At which biaxial strain in the (001) plane does the density of LiInO2 (P4/nmm) reach 5.62 g/cm³, within 0.01 g/cm³? We answer this with calculations using PBE+D3(BJ) in Quantum ESPRESSO. For this question, the runs are limited to -1.5, -0.75, 0, +0.75 and +1.5 %. Other settings cannot be computed here.

At 0 %, the first calculation gives 5.56 g/cm³. Our result is too low, so we need to move the setting. We know that stretching a crystal usually lowers its density. That points us to -0.75 %, which gives 5.62 g/cm³. This is close enough to 5.62 g/cm³: -0.75 % gives 5.62 g/cm³. In total, we made two runs.